Problem: find the thickness of a film with (11-20) faces at which the electron affinity of CdTe (wurtzite) reaches 3.4 eV within 0.1 eV. The electron affinity is calculated with PBEsol in GPAW. The atomic positions and cell shapes come from an earlier relaxation with PBE. Calculations are available only at the following settings: 4.7, 7, 9.4 and 11.7 Å.

Run 1: at 7 Å, result 3.8 eV. The value is above the target. To find which way the setting must move, a second run is made at 11.7 Å, which gives 4.1 eV. The last step went the wrong way, so the next run is at 4.7 Å, on the other side. It gives 3.4 eV. This meets the target: at 4.7 Å the value is 3.4 eV.